We are looking among 11 crystals of the CsCl type for one with a longitudinal speed of sound of 6.8 km/s, give or take 0.2 km/s. Candidates are calculated one by one with r2SCAN+rVV10 in VASP. Here is the mean nearest-neighbour distance of each candidate, taken from earlier calculations:

| candidate | mean nearest-neighbour distance (Å) |
|---|---|
| TlI | 3.634 |
| AlRh | 2.576 |
| MgAg | 2.846 |
| FeCo | 2.449 |
| MgAu | 2.820 |
| TiRu | 2.654 |
| AlCo | 2.439 |
| MnRh | 2.612 |
| RbAu | 3.499 |
| ZrCu | 2.809 |
| HfRu | 2.787 |

Among crystals of the CsCl type, those with a larger mean nearest-neighbour distance mostly have a lower longitudinal speed of sound, judging by earlier results. That shapes which candidate we try.

First up is MgAg, with a longitudinal speed of sound of 4.4 km/s. Below target, so on to AlCo, where the mean nearest-neighbour distance is smaller (2.439 Å). It gives 7.8 km/s. A linear estimate from the last two points lands at about 2.559 Å for mean nearest-neighbour distance. The closest remaining candidate is AlRh (2.576 Å), which gives 6.7 km/s. This is the crystal we were looking for, so the search stops after three runs.